**Finding a crystal with a specified elastic constant C11 among crystals that contain titanium**

This search looks for an elastic constant C11 of 178 GPa, within 10 GPa, among 12 crystals that contain titanium. Each candidate is calculated in turn with PET-OMat-S in UPET 0.3.1.

For each candidate, the formation energy is known from previous calculations. These values are shown below.

```json
[
  {"candidate": "ZrTi4N5", "structure": "I4/m", "formation energy (eV/atom)": -1.752},
  {"candidate": "Ti2Al9W", "structure": "P4/mmm", "formation energy (eV/atom)": -0.228},
  {"candidate": "HfTiVN3", "structure": "P3m1", "formation energy (eV/atom)": -1.517},
  {"candidate": "Ti2Ta2VN5", "structure": "P-6m2", "formation energy (eV/atom)": -1.317},
  {"candidate": "SrTiNi2P2", "structure": "R3m", "formation energy (eV/atom)": -0.736},
  {"candidate": "Ti3GaN4", "structure": "Pm-3m", "formation energy (eV/atom)": -1.245},
  {"candidate": "Hf2TiNb2N5", "structure": "R3m", "formation energy (eV/atom)": -1.470},
  {"candidate": "Ti6VC2N5", "structure": "R3m", "formation energy (eV/atom)": -1.425},
  {"candidate": "TiTaSiC", "structure": "R3m", "formation energy (eV/atom)": -0.594},
  {"candidate": "Hf3TiMo8", "structure": "P-4m2", "formation energy (eV/atom)": -0.115},
  {"candidate": "TiAl3", "structure": "I4/mmm", "formation energy (eV/atom)": -0.395},
  {"candidate": "Ti5Al4Cu", "structure": "P4/mmm", "formation energy (eV/atom)": -0.345}
]
```

Previous results on crystals that contain titanium indicate that the elastic constant C11 is mostly lower where the formation energy is higher. The search relies on this trend. The search begins with Hf2TiNb2N5. Its elastic constant C11 is 405 GPa. The result is too high. We therefore pick a crystal with a higher formation energy: TiTaSiC, at −0.594 eV/atom. It gives 251 GPa. We draw a straight line through the last two results. It places the target near a formation energy of −0.179 eV/atom. The nearest remaining candidate, Ti2Al9W at −0.228 eV/atom, gives 144 GPa. The last two results define a straight line. It meets the target at a formation energy of roughly −0.344 eV/atom. We take Ti5Al4Cu (−0.345 eV/atom), the nearest candidate left, and obtain 165 GPa. A linear estimate from the last two results suggests a formation energy near −0.417 eV/atom. The closest remaining candidate is TiAl3, with −0.395 eV/atom. Its result is 182 GPa. This lies within the tolerance, so this crystal is the one looked for.